Which thickness of a film with (11-20) faces gives ZnSe (R3m) an electron affinity of 3.68 eV, within 0.04 eV? Runs with optB88-vdW in SIESTA settle it. The crystal structures were relaxed beforehand with HSE06. Runs are possible only at the following settings: 4, 6, 8 and 10 Å.

At 4 Å the result is 3.01 eV. Starting at the extreme setting left a value that is too low. Every remaining setting lies on one side. The next run uses 6 Å and gives 3.51 eV. Right direction, too short a step. The next run goes on to 10 Å and gives 3.79 eV. The target lies between the results at 6 Å and 10 Å. The next run, at 8 Å between them, gives 3.67 eV. This meets the target of 3.68 eV within the tolerance, and the search ends after four runs.

All runs described above are collected here in the order of execution.

| thickness (Å) | electron affinity (eV) |
|---|---|
| 4 | 3.01 |
| 6 | 3.51 |
| 10 | 3.79 |
| 8 | 3.67 |